Which of 8 films with (010) faces has a net spin moment per atom of 1.294 μB, within 0.050 μB? We calculate the net spin moment per atom one candidate at a time with PBEsol in VASP 6.6.1. Below is the density of states near the Fermi level of each candidate, as found in earlier calculations.

```
candidate,crystal structure,film,DOS within 0.2 eV of the Fermi level (states/eV per atom)
V2CoSe4(010),C2/m,5.0 Å,0.6
Fe3Co5Ni5Ru2(010),–,"9 Å, Ru at the surface",1.4
Al3CoNi(010),Imm2,5.5 Å,0.8
Fe3Ni2(010),Fmmm,5.6 Å,1.2
Zr2VCN2(010),Imm2,6.7 Å,0.3
HfVO4(010),Cmmm,6.6 Å,0.3
MnCrAs2(010),–,"12 Å, Cr at the surface",0.7
CoCu5Pt(010),Cm,5.2 Å,0.7
```

Earlier results for films with (010) faces show that those with a higher density of states near the Fermi level mostly have a larger net spin moment per atom, which helps choose where to look next. The search begins with V2CoSe4(010). Its net spin moment per atom is 0.144 μB. That is too low, so a crystal with a higher density of states near the Fermi level is next: Fe3Co5Ni5Ru2(010), whose density of states near the Fermi level is 1.4 states/eV per atom. It gives 1.309 μB. That matches the target of 1.294 μB, and the search ends after two runs.